## Tuning the minimum direct gap of PtSe2 (single layer) by biaxial strain in its plane

For PtSe2 (single layer), which biaxial strain in its plane gives a minimum direct gap of 1.07 eV, within 0.02 eV? Each run is a PBE calculation in FLEUR MaX-R8.1. The calculations can be done at 0, +1.2, +2.4 and +4.8 % and at no other setting.

Start at 0 %. Result: 1.51 eV.

A value that is too high at an end setting leaves one direction open. The search takes that direction. +1.2 % gives 1.40 eV.

By a linear estimate the target lies near +4.8 %. The nearest setting available is +4.8 %. Result: 1.07 eV.

The target was 1.07 eV. This result is within the tolerance, so the search ends.